The aim is to find the biaxial strain in the (001) plane that brings the in-plane stress of Ta3NbO10 (Cm) to 5.68 GPa with a tolerance of 0.70 GPa. Calculations are carried out at the PBEsol level in VASP 6.6.1. The settings considered here are limited to -1.6, -0.8, +0.8 and +1.6 %.

The search begins at +0.8 %, where the value is 4.00 GPa.

The result to date is too low. It is established that more stretching needs more tensile stress, so the search continues with +1.6 %, for which a value of 7.73 GPa is obtained. The search terminates without success. The settings +0.8 % and +1.6 %, which are neighbours in the available range, bracket 5.68 GPa without either meeting the tolerance. Of these, +0.8 % comes closest, with 4.00 GPa, and linear interpolation suggests approximately +1.16 %.